This search goes through 9 crystals of space group P4/nmm to find an effective electron mass of 0.11 mₑ within 0.01 mₑ. The calculations use LDA in GPAW, one candidate at a time. The minimum direct gap of each candidate is known from earlier calculations. The values are listed below.

```
candidate  minimum direct gap (eV)
BiIO                         1.766
BaClF                        5.077
BiClO                        2.908
KLiS                         3.301
PbO                          2.207
NaMgAs                       1.078
BiBrO                        2.225
BaAgTeF                      1.534
BaBrF                        4.560
```

Among crystals of space group P4/nmm, a larger minimum direct gap mostly goes with a larger effective electron mass. This is known from earlier results. We use it to choose the next candidate.

The first candidate is BiBrO, with an effective electron mass of 0.37 mₑ.

Since the value is too high, NaMgAs is taken next for its smaller minimum direct gap of 1.078 eV. The result is 0.11 mₑ.

This value is within the tolerance. The search ends with this crystal, after two runs.